Searching crystals that contain zirconium for a wanted density

The question was which of these 13 crystals that contain zirconium has a density of 5.365 g/cm³, give or take 0.300 g/cm³. I ran the candidates one by one with r2SCAN in VASP.

Here are the candidates with their known mean atomic masses:

```
candidate    structure  mean atomic mass (u)
ZrHfMoN3          P3m1                 67.95
Zr2As3PS12          Pm                 45.72
ZrHfO4            Pmmm                 55.62
Zr5Hf3C2N6          Pm                 68.73
ZrTiGe2O6        Fm-3m                 38.03
ZrSiO4            Pmma                 30.55
Zr4N3              R3m                 58.13
Li2ZrSeO6           R3                 28.01
Zr5Se3S             Cm                 80.57
La4Zr2SiO12        R-3                 50.43
ZrTi2PdSi4          Pm                 50.71
Ba3SrZr2O8        Amm2                 57.86
ZrSi3Ge4            Cm                 58.25
```

Earlier results help here. For crystals that contain zirconium, those with a higher mean atomic mass mostly show a higher density. So the mean atomic mass guides the search.

I started with ZrHfMoN3, which gave 10.044 g/cm³. The value was too high, so the next candidate needed a lower mean atomic mass. ZrTiGe2O6 has 38.03 u. Its result was 5.006 g/cm³. From the last two results, a linear estimate suggests a mean atomic mass of about 40.16 u. So I ran Zr2As3PS12, whose mean atomic mass of 45.72 u is closest. That gave 2.826 g/cm³. The result for Zr2As3PS12 moved away from the target, against the rule of thumb. So mean atomic mass isn't all that counts. I carried on with the search. To bring the value up, the next candidate is ZrSi3Ge4, whose mean atomic mass is higher at 58.25 u. The result is 5.168 g/cm³. That matches 5.365 g/cm³ within the tolerance. This is the one. It took four runs.